This part of the data set asks at which thickness of a film with (10-10) faces the minimum direct gap of AlGaCu2O4 (P-3m1) reaches 1.78 eV, within 0.02 eV. The answer comes from calculations with PBEsol in Quantum ESPRESSO 7.5. Within this data set, results can only be looked up at 5, 7.6, 10.1 and 12.6 Å.

The first setting tried is 10.1 Å, and the result is 1.48 eV. That is too low, but one result alone does not tell which way to move. So the next run is at 7.6 Å, which gives 1.56 eV. The last step went the right way but not far enough, so the next run is at 5 Å, further on. It gives 1.78 eV. Since this falls within the tolerance, the search is complete.